Matching a required transverse speed of sound within crystals of space group Cc

Candidates are taken from 9 crystals of space group Cc and calculated one by one with MACE at the MACE-MPA-0+D3(BJ) level, until one has a transverse speed of sound within 0.1 km/s of 2.6 km/s.

Values of the volume per atom, known from earlier calculations, are:

<table>
<tr><th>candidate</th><th>volume per atom (Å³)</th></tr>
<tr><td>BaBrClO6</td><td>17.885</td></tr>
<tr><td>HfSiN2O</td><td>14.894</td></tr>
<tr><td>TiGeN2O</td><td>15.137</td></tr>
<tr><td>GaP3O9</td><td>12.180</td></tr>
<tr><td>MgZnSiGeO6</td><td>11.209</td></tr>
<tr><td>ZrSiN2O</td><td>15.345</td></tr>
<tr><td>NbCuO3</td><td>11.358</td></tr>
<tr><td>In3SbP2</td><td>28.287</td></tr>
<tr><td>ZnSnAsP</td><td>23.847</td></tr>
</table>

Earlier results for crystals of space group Cc show that those with a larger volume per atom mostly have a lower transverse speed of sound. This guides the choice of candidates.

For In3SbP2, the first candidate, the calculation gives 2.1 km/s. Below target. A candidate with a smaller volume per atom is taken: ZnSnAsP, volume per atom = 23.847 Å³, giving 2.4 km/s. The result falls short of the target. The next choice, BaBrClO6, has a smaller volume per atom of 17.885 Å³ and gives 1.8 km/s. For BaBrClO6, the deviation from the target increased despite the trend in volume per atom. The rule of thumb does not hold in every case. Since the value is below the target, NbCuO3 is chosen for its smaller volume per atom (11.358 Å³). Result: 2.6 km/s. This is the crystal being searched for, and the search ends.